Runs with PET-OMAD-S in UPET are used to pin down the biaxial strain in the (100) plane at which the volume per atom of Cd2Sn4Se3S3 (P2/m) equals 24.24 Å³, to within 0.03 Å³. The set-up allows 0, +1, +2 and +3 % only, so any answer has to come from one of these.

Starting at +2 %, the result is 24.06 Å³.

Because stretching a crystal usually gives it more volume, and the current value is too low, +3 % is the setting to try next. It gives 24.26 Å³.

This meets the target of 24.24 Å³ to within the tolerance, and the search ends.

If one interpolates between the runs, the setting for exactly 24.24 Å³ comes out near +2.90 %.